# Finding the share of Ag replaced by Au that gives Al3Ag (Cu3Au type) a chosen volume per atom

The question is this. At which share of Ag replaced by Au does the volume per atom of Al3Ag (Cu3Au type) reach 16.69 Å³, within 0.01 Å³? We answer it with calculations using EAM in LAMMPS 22 Jul 2025. The choice is restricted. Runs are possible at 0, 25, 50, 75 and 100 %, and not at values in between.

The search begins at 25 %, and this run gives 16.74 Å³.

We are above the target so far. To learn which way to go, we calculate at 50 % as well, which gives 16.78 Å³.

The direction was wrong. A run on the opposite side, at 0 %, gives 16.70 Å³.

This meets the target of 16.69 Å³ within the tolerance. The search took three runs.